Which of 10 crystals of space group R-3m that contain sulfur has a maximum zone-centre phonon frequency without LO shift of 267.07 cm⁻¹, within 10.00 cm⁻¹? We calculate the maximum zone-centre phonon frequency without LO shift with r2SCAN+rVV10 in VASP 6.6.1, one candidate at a time. Before we start, it helps to look at the mean nearest-neighbour distance of each candidate, which is known from earlier calculations.

```
candidate  mean nearest-neighbour distance (Å)
TaS2                                    2.4684
BS                                      1.8229
InS                                     2.5237
AlS                                     2.3100
GaS                                     2.3315
Bi2Te2S                                 3.0194
NbS2                                    2.4751
As2S3                                   2.5236
In2S3                                   2.5753
Y2Te2S                                  2.9508
```

Earlier results tell us something helpful about crystals of space group R-3m that contain sulfur: those with a larger mean nearest-neighbour distance mostly have a lower maximum zone-centre phonon frequency without LO shift. We let this guide the search.

1. Starting with TaS2, we get a maximum zone-centre phonon frequency without LO shift of 381.08 cm⁻¹.
2. To bring the value down toward the target, we try In2S3, with a larger mean nearest-neighbour distance of 2.5753 Å. The result is 297.15 cm⁻¹.
3. The result is above the target. Following the rule of thumb, we move to a larger mean nearest-neighbour distance and choose Y2Te2S (2.9508 Å), which gives 240.99 cm⁻¹.

The search is now finished, and it has not found the crystal we were after. From the rule behind the search and the values computed so far, the mean nearest-neighbour distance should fall between 2.5753 Å and 2.9508 Å. Checking the remaining candidates shows that none of them is in this range. The nearest result came from Y2Te2S, at 240.99 cm⁻¹.